In this example we wanted to know at which biaxial strain in the (100) plane the density of Cd4TeSe3 (Cm) reached 5.691 g/cm³, within 0.010 g/cm³. We answered this with Stillinger-Weber calculations in LAMMPS 22 Jul 2025. We could only run calculations at -1.2, 0, +1.2 and +2.4 %, so we limited the search to these settings.

We started at 0 % and got 5.792 g/cm³. We were too high at this stage. Since stretching a crystal usually lowers its density, we moved to +2.4 %, on the side that should correct this. That run gave 5.608 g/cm³. We drew a straight line through the last two results. It crossed the target at about +1.3 %, so we ran the nearest available setting, +1.2 %, and got 5.698 g/cm³. This met the target of 5.691 g/cm³ within the tolerance, so we stopped.

The table below lists all the runs described above, in the order in which they were made.

| strain (%) | density (g/cm³) |
|---|---|
| 0 | 5.792 |
| 2.4 | 5.608 |
| 1.2 | 5.698 |